**Finding the biaxial strain in the (001) plane that gives SnSiO4 (Cmmm) a chosen mean nearest-neighbour distance**

The aim here is to find the biaxial strain in the (001) plane that gives SnSiO4 (Cmmm) a mean nearest-neighbour distance of 1.844 Å, within 0.001 Å. All runs use PW91, in Quantum ESPRESSO. Runs are available only at -1.5, -1, -0.5 and 0 %.

The search starts at 0 %. This gives 1.852 Å.

The result so far is too high. Since stretching a crystal usually moves its atoms apart, the next setting is -0.5 %. It gives 1.848 Å.

A linear estimate from the last two runs puts the target near -1.00 %. The closest available setting is -1 %, which gives 1.844 Å.

This meets the target of 1.844 Å within the tolerance. The search is complete.